For HfSi2GeO8 (Pmmm), the pressure is varied until the lattice parameter a is 2.855 Å within 0.002 Å. All runs use MACE-MPA-0+D3(BJ) in MACE 0.3.16. The available settings are limited to 0, 5, 10 and 20 GPa.

First run at 0 GPa: 2.867 Å. The current value is too high. It is known that pressure usually shortens the lattice parameters. The next setting is therefore 10 GPa, giving 2.844 Å. Taking the last two runs as a straight line, the target falls at about 5.2 GPa. The closest setting available, 5 GPa, yields 2.855 Å. This is within the tolerance. The search is complete after three runs.

Each run described above appears in the following table, in chronological order.

```
pressure (GPa)	a (Å)
0	2.867
10	2.844
5	2.855
```